Our question concerns La2MgGe2 (P4/mbm): which strain along [110] under uniaxial stress yields a density of 5.949 g/cm³ within 0.007 g/cm³? We proceed by running PBEsol calculations in Quantum ESPRESSO. Since calculations could be done at -3, -2, -1 and 0 % only, the question must be answered among these values.

At 0 %, the starting point, the result is 5.899 g/cm³. At present the result is too low. We know that stretching a crystal usually lowers its density, and this points towards -1 %. That setting gives 5.934 g/cm³. Still short of the target, we push on to -2 %, where the result is 5.970 g/cm³. Here the search finds no suitable setting. 5.949 g/cm³ falls between the results of -2 % and -1 %, two neighbouring settings, and both lie outside the tolerance. The closest result is that of -1 %, namely 5.934 g/cm³, and a linear interpolation suggests -1.4 %.